**Search over pressure for a chosen minimum direct gap of In2SeS (P6_3mc)**

For In2SeS (P6_3mc) we search for the pressure that gives a minimum direct gap of 0.74 eV within 0.03 eV. Each run is a PBE+D3(BJ) calculation in GPAW. Calculations can be done at 0, 1, 2 and 4 GPa, and at no other setting.

Our first setting is 0 GPa. It gives 0.59 eV. With the first run at an end of the range and its value too low, there is just one side left to search. Next in line is 2 GPa, giving 0.68 eV. A straight line through the last two runs reaches the target at about 3.3 GPa. The nearest setting we can use is 4 GPa, and it gives 0.82 eV. The search ends without a match. The target of 0.74 eV lies between the results for 2 GPa and 4 GPa, which are neighbouring settings, but neither result is within the tolerance. The closer one is 2 GPa, with 0.68 eV. A straight line between the two results reaches the target at about 2.9 GPa.